### The share of Pt replaced by Zr at which PtSi (Pnma) attains a given lattice parameter c

A search was made for the share of Pt replaced by Zr at which the lattice parameter c of PtSi (Pnma) equals 6.23 Å to within 0.02 Å, using HSE06 as implemented in the unnamed plane-wave code. Only the settings 0, 6.25, 12.5 and 25 % can be examined, as the runs are restricted to these values.

The first calculation, at 12.5 %, gives 6.14 Å. The result lies below the target. To find out which way to go, a further run at 0 % was performed, which gives 5.93 Å. The last step went in the wrong direction, so the next calculation is made on the other side, at 25 %. It gives 6.23 Å. This lies within the tolerance, and the search ended there.